Here is the search for a minimum direct gap of 2.797 eV, within 0.100 eV, among 10 crystals of three elements. Each candidate was calculated in turn with DD-r2SCANH in the unnamed plane-wave code. For the geometries, I used structures relaxed with r2SCAN.

Each candidate's mean atomic mass was known in advance:

```
candidate,mean atomic mass (u)
YVO4 (I4_1/amd),34
BeCd2Se3 (Cc),78
ZnSnO3 (R3c),46
LaVO4 (I4_1/amd),42
ScVO4 (I4_1/amd),27
Hf3SnO8 (Immm),65
HfCdN2 (I4_1/amd),80
Ge3Se4O2 (P1),63
AlGa4As5 (R3m),68
BiVO4 (I4_1/amd),54
```

Among crystals of three elements, a higher mean atomic mass has mostly gone with a smaller minimum direct gap in earlier results. That steered which candidate I picked next.

First up was YVO4, with a result of 5.573 eV. To bring the value down, I chose AlGa4As5, with a higher mean atomic mass of 68 u, and it gave 1.578 eV. A straight line through the last two results puts the target at a mean atomic mass of about 58 u. Of the candidates left, BiVO4 comes nearest (54 u), and it gave 4.230 eV. A linear estimate from the last two results gives a mean atomic mass of about 62 u. The nearest candidate still left was Ge3Se4O2 (63 u), which gave 2.781 eV. That puts it within the tolerance, so I stopped the search with this crystal.